**Tuning the mean nearest-neighbour distance of YAlO3 (R32) by pressure**

The aim is to find the pressure at which YAlO3 (R32) has a mean nearest-neighbour distance of 2.0002 Å, within 0.0010 Å. Method: MACE-MPA-0 in MACE 0.3.16. Calculations can be done at 0, 2, 4, 6 and 8 GPa and at no other setting.

A run at 0 GPa yields 2.0271 Å. 4 GPa comes next, because pressure usually brings the atoms closer together and the value so far is too high. It gives 2.0111 Å.

A linear estimate from the last two runs puts the target near 6.7 GPa. The closest setting, 6 GPa, gives 2.0036 Å. Still short of the target after a step in the right direction. At 8 GPa the result is 1.9966 Å. Neither neighbour is within the tolerance: 6 GPa and 8 GPa bracket 2.0002 Å but both miss. Closest: 6 GPa, at 2.0036 Å. A straight line between the two gives roughly 7.0 GPa.